Objective: find the share of Ge replaced by Sn at which the lattice parameter a of SiGe (Pmma) reaches 4.093 Å, within 0.010 Å. Method: PBE calculations in the unnamed plane-wave code. The accessible settings are limited to 0, 25, 50, 75 and 100 %.

The search starts at 25 %, which gives 4.030 Å. Too low. To establish the direction, the next run is at 0 %, which gives 3.957 Å. A straight line through the last two runs reaches the target at about 47 %. The nearest available setting is 50 %, which gives 4.093 Å. This is within tolerance of the target, and the search ends.